Tuning the strain normal to the plane of Ga2In5As6P (R3m) through the biaxial strain in the (0001) plane

This search concerns Ga2In5As6P (R3m). We want its strain normal to the plane to come to 0.6 %, within 0.1 %, by choosing the biaxial strain in the (0001) plane. Each setting is calculated with GFN1-xTB in tblite. The calculations can be done only at -1.5, -0.75, +0.75 and +1.5 %.

We start at +1.5 %. The result is −1.2 %.

The result so far is too low. We know that a crystal that is stretched in a plane usually gets thinner across it. So the next run uses +0.75 %. It gives −0.6 %.

Draw a straight line through the last two results. It meets the target near −0.75 %. The closest setting we can use is −0.75 %, which gives 0.6 %.

This result matches 0.6 % within the tolerance. So the search is complete.

The next table collects the runs described so far. They are listed in the order they were made.

<table>
<tr><th>strain (%)</th><th>normal strain (%)</th></tr>
<tr><td>1.5</td><td>−1.2</td></tr>
<tr><td>0.75</td><td>−0.6</td></tr>
<tr><td>−0.75</td><td>0.6</td></tr>
</table>